The target is an elastic constant C11 of 82 GPa, with a tolerance of 4 GPa. We compute candidates from 12 crystals that contain magnesium one after the other, using r2SCAN in VASP. Earlier calculations give the formation energy for every candidate, as the following table shows.

```
candidate           formation energy (eV/atom)
Mg4HfSiO8 (F-43m)                       -3.176
La3Mg (Cu3Au type)                      -0.045
MgGaNi2 (Heusler)                       -0.326
MgCdO2 (P3m1)                           -2.001
MgBi2O6 (P-42_1m)                       -1.315
MgS (wurtzite)                          -1.663
MgSiP2 (I-42d)                          -0.526
Mg3As2 (P-3m1)                          -0.766
Mg3Hg2Se5 (I-4m2)                       -0.969
Mg3Sn (Cu3Au type)                      -0.138
MgO (zinc blende)                       -2.887
Mg3Sb (Cu3Au type)                      -0.185
```

Among crystals that contain magnesium, a higher formation energy has mostly gone together with a lower elastic constant C11 in earlier results, and the search makes use of this.

We start with MgGaNi2. The calculation gives 157 GPa. To lower the result, we pick La3Mg, whose formation energy is higher at -0.045 eV/atom. The calculation gives 52 GPa. A straight line through the two latest results points to a formation energy near -0.125 eV/atom. Of the candidates left, Mg3Sn (-0.138 eV/atom) fits best. It gives 93 GPa. After three runs, we stop the search. Judging from the results and the rule that guides the search, the wanted crystal has a formation energy between -0.138 eV/atom and -0.045 eV/atom. No remaining candidate has a formation energy in this interval. Of the computed crystals, Mg3Sn comes closest, with 93 GPa.